The candidates are 12 crystals of space group P2_1/c that contain sulfur, and the target is a minimum direct gap of 3.234 eV, within 0.200 eV. Calculations with HSE06@PBE in GPAW 26.7.0 treat them one at a time. All structures were first relaxed with PBEsol and then used for these calculations. The search can draw on the mean atomic mass, which is known for every candidate:

```
candidate	mean atomic mass (u)
NaBS2	24.48
RbHSO4	26.08
KHSO4	19.45
CsHSO4	32.85
PbS2O5	43.91
CsInS3	68.78
ZrHfS4	66.33
OsSbS	114.68
BaSnS2	80.04
HfS2	80.87
ZrS2	51.78
BaPS3	52.90
```

Within crystals of space group P2_1/c that contain sulfur, those with a higher mean atomic mass have mostly shown a smaller minimum direct gap in earlier results, and the selection follows this rule.

Calculation starts with HfS2, whose minimum direct gap comes out at 2.125 eV. This is too low, so a crystal with a lower mean atomic mass is next: CsInS3, with 68.78 u. It gives 3.132 eV. This is the crystal sought, and the search ends.